## Which of the films that contain sulfur has the wanted electron affinity

This search looks among 8 films that contain sulfur for an electron affinity of 3.49 eV, within 0.03 eV, calculating one candidate at a time with HSE06@PBE in GPAW. Structures used here come from an earlier relaxation with PBE. Values of the band gap from earlier calculations are collected below for all candidates.

| candidate | crystal structure | film | band gap (eV) |
|---|---|---|---|
| LiGaS2(11-20) | R3m | 7.2 Å | 4.028 |
| SnS2(110) | Fd-3m | 10.5 Å | 1.738 |
| MgHg2SeS2(11-20) | P3m1 | 4.3 Å | 3.114 |
| Cd3Te2S(100) | I-4m2 | 9.1 Å | 1.823 |
| ZnSO4(100) | I-4 | 10.0 Å | 6.160 |
| Zn2SeS(10-10) | P6_3mc | 3.4 Å | 3.344 |
| Hf2S3O(001) | P2_1 | 19.7 Å | 2.411 |
| ZnS2(001) | Pa-3 | 6.0 Å | 2.502 |

For films that contain sulfur, earlier results indicate that the electron affinity is mostly smaller where the band gap is larger, which informs the choice of candidate.

The first candidate is LiGaS2(11-20), with an electron affinity of 3.09 eV.

Since the result is too low, MgHg2SeS2(11-20) is chosen for its smaller band gap (3.114 eV). It gives 3.50 eV.

That value lies within the tolerance, and the search among crystals ends here after two runs.